### A crystal with a target width of the top valence band from a set of crystals that contain nitrogen

We screen 12 crystals that contain nitrogen for a width of the top valence band of 1.95 eV, within 0.10 eV, calculating one candidate after another with PBEsol in the unnamed code.

Each candidate's volume per atom, as obtained in earlier calculations, is given in the table.

| candidate | volume per atom (Å³) |
|---|---|
| Si3N4 (Fd-3m) | 8.29 |
| GaN (rock salt) | 9.39 |
| AlN (Pm-3n) | 12.72 |
| AlN (P6_3/mmc) | 9.77 |
| BN (wurtzite) | 5.88 |
| Mg2NbN3 (C2/c) | 12.19 |
| LuN (zinc blende) | 16.31 |
| AlN (zinc blende) | 10.49 |
| BN (Pm-3n) | 7.19 |
| Sr3AsN (Pm-3m) | 25.62 |
| Be3N2 (P6_3/mmc) | 6.77 |
| AlN (wurtzite) | 10.46 |

For crystals that contain nitrogen, earlier results show that a larger volume per atom mostly goes with a smaller width of the top valence band, and the choice of candidates follows this.

The width of the top valence band of Si3N4, the first candidate, comes out as 0.77 eV. Too low, so we move to a smaller volume per atom: BN (wurtzite), with 5.88 Å³, gives 5.49 eV. The last two results, joined by a straight line, point to a volume per atom of about 7.69 Å³. The nearest candidate left is BN (Pm-3n) (7.19 Å³), which gives 3.15 eV. Of the values computed in three runs, the one for Si3N4 (0.77 eV) came closest. By those results and the search rule, the wanted crystal should have a volume per atom between 7.19 Å³ and 8.29 Å³. No untried candidate falls there, so the search ends without a result.